Finding the share of K replaced by Tl that sets the volume per atom of KCl (rock salt)

At which share of K replaced by Tl does the volume per atom of KCl (rock salt) reach 32.47 Å³, within 0.10 Å³? PBE calculations in VASP are used to find out. Runs are available only at 0, 25, 50 and 100 %.

At 25 %, the starting point, the result is 33.07 Å³. Above target. A second point at 100 % is needed to see the direction and gives 34.78 Å³. Since the value moved away from the target, 0 % on the other side comes next and yields 32.49 Å³. The value falls inside the tolerance, and the search ends here.